**Screening crystals that contain germanium by Debye temperature**

The task: find, among 10 crystals that contain germanium, a crystal whose Debye temperature equals 160.30 K to within 20.00 K. MACE-MPA-0 calculations in MACE 0.3.16 handle one candidate at a time. We start from the mean nearest-neighbour distance of the candidates, which earlier calculations provide and the following table shows.

<table>
<tr><th>candidate</th><th>mean nearest-neighbour distance (Å)</th></tr>
<tr><td>NiPd3Pt2Si2Ge (Pm)</td><td>2.4247</td></tr>
<tr><td>Ge2SnTeSe2 (P3m1)</td><td>2.7928</td></tr>
<tr><td>Si18GeSn (Cm)</td><td>2.3772</td></tr>
<tr><td>GeTe (R3m)</td><td>2.8446</td></tr>
<tr><td>ZrSi3Ge2N8 (C2/m)</td><td>1.8710</td></tr>
<tr><td>ZnCd3Si2Ge2O12 (P1)</td><td>1.9131</td></tr>
<tr><td>Ru4Si3Ge (R3)</td><td>2.4188</td></tr>
<tr><td>TiCo4Ge (P-6m2)</td><td>2.3920</td></tr>
<tr><td>HfTiSiGe (P2_1/m)</td><td>2.5766</td></tr>
<tr><td>Ta3CoPd2Ge3 (Amm2)</td><td>2.4954</td></tr>
</table>

Earlier results for crystals that contain germanium show that those with a larger mean nearest-neighbour distance mostly have a lower Debye temperature. We use this to guide the choice.

A first calculation for ZnCd3Si2Ge2O12 yields 607.66 K.

Since the value is too high, we choose HfTiSiGe, with a larger mean nearest-neighbour distance of 2.5766 Å, and obtain 425.85 K.

That is too high, so we take a crystal with a larger mean nearest-neighbour distance: GeTe, with 2.8446 Å. It gives 174.08 K.

The result satisfies the target 160.30 K, so the search ends here. It takes three runs.